Selection of crystals that contain selenium by band gap

The aim was to find which of 8 crystals that contain selenium had a band gap of 3.1 eV, within 0.1 eV. The band gap was calculated for one candidate at a time with r2SCANh in the unnamed code. The mean atomic mass was available for all candidates before the search and is shown in the following table.

```
candidate             mean atomic mass (u)
Li2Se (antifluorite)                    31
CaSe (rock salt)                        60
PbSe (rock salt)                       143
ZnSe (zinc blende)                      72
PbSe (zinc blende)                     143
CdSe (zinc blende)                      96
BeSe (zinc blende)                      44
WSe2 (P6_3/mmc)                        114
```

Earlier results for crystals that contain selenium showed that those with a higher mean atomic mass mostly had a smaller band gap. This guided the choice of candidates.

1. The first calculation, for PbSe (rock salt), gave a band gap of 1.0 eV.
2. To raise the value, a lower mean atomic mass was needed. CaSe, with a mean atomic mass of 60 u, came next and gave 3.1 eV.

This was the crystal that had been looked for, and the search ended after two runs.